The question considered here is which share of La replaced by Y brings the mean nearest-neighbour distance of LaN (rock salt) to 2.602 Å, to within 0.010 Å. It is answered by calculations in the unnamed code with r2SCAN. Runs were possible at 0, 25, 50, 75 and 100 % only, and the discussion below is confined to these settings.

Beginning at 0 %, the first run returns 2.653 Å.

With the initial run placed at the end of the range and its result lying above the target, every remaining candidate setting lies on a single side. Of these, 50 % is taken next, and it gives 2.559 Å.

A linear estimate based on the last two runs places the target near 27 %. The closest setting that can be used is 25 %, and there the result is 2.608 Å.

As this value is within the tolerance of the target, the search is concluded, having required three runs in total.